SCAN calculations in VASP 6.6.1 are used to find the strain along [001] under uniaxial stress at which Si3GeO8 (Pmmm) has a minimum direct gap of 4.79 eV, to within 0.01 eV. Before the calculations, each structure was relaxed using PBEsol. Only the settings -1.5, -1, -0.5 and 0 % are open for runs.

Starting at 0 %, the result is 4.65 eV. The first run used a setting at one end of the available range, and its value came out too low. Only settings on one side remain, so the next run uses −0.5 %. It gives 4.71 eV.

From a linear estimate, the target lies at about −1.17 %. Running the nearest setting, −1 %: 4.76 eV. A straight line through the last two runs reaches the target at about −1.30 %. Nearest available setting: −1.5 %, giving 4.81 eV. No setting meets the tolerance. The target of 4.79 eV lies between the results for −1.5 % and −1 %, two neighbouring settings, but neither is close enough. The closer one is −1.5 %, at 4.81 eV. A straight line between the two results reaches 4.79 eV at about −1.30 %.